## Which value of the biaxial strain in the (0001) plane brings WS2 (P6_3/mmc) to the wanted mean nearest-neighbour distance

I wanted to find the biaxial strain in the (0001) plane at which WS2 (P6_3/mmc) has a mean nearest-neighbour distance of 2.407 Å (tolerance 0.002 Å), so I ran the unnamed code with r2SCAN+rVV10 at several settings. Any run I do has to be at one of -1.5, 0, +1.5 and +3 %, as no other settings are possible.

I started at -1.5 % and got 2.397 Å.
The value so far was too low. Since stretching a crystal usually moves its atoms apart, I knew which side to go to, and the next run at 0 % gave 2.407 Å.
Close enough to the target, so I stopped here.